The aim here is to find the biaxial strain in the (0001) plane at which Al2PN (R3m) attains a strain normal to the plane of -0.7 %, to within 0.1 %. The answer comes from calculations with PET-OMat-S+D3(BJ), run in UPET 0.3.1. Within this study, a crystal can be computed at -2.4, -1.2, +1.2 and +2.4 % only.

The search begins at +2.4 %, where the result is -1.3 %. It is well established that a crystal that is stretched in a plane usually gets thinner across it. As the current result was too low, the setting -1.2 % was the sensible next choice, and it returned 0.6 %. The two latest results, joined by a straight line, suggest about +1.3 %. At +1.2 %, the closest available value, the calculation gives -0.6 %. The result falls within the tolerance, which concludes the search.